# Ta2O5 (I4/mmm): minimum direct gap controlled by pressure

At which pressure does Ta2O5 (I4/mmm) attain a minimum direct gap of 1.66 eV, to within 0.01 eV? This was determined from PBEsol calculations performed with VASP 6.6.1. The crystal structures had previously been relaxed with PBE. Calculations are available only at the following settings: 0, 1.5, 3, 4.5 and 6 GPa.

The search started at 0 GPa with a result of 1.57 eV. The first run used the extreme setting and returned a value that was too low. This left settings on a single side of it, of which 3 GPa was tried next. The result was 1.63 eV.

A linear estimate from the last two results places the target near 4.5 GPa. At the closest available setting, 4.5 GPa, we obtain 1.66 eV. The result is within the tolerance, so no further runs were required.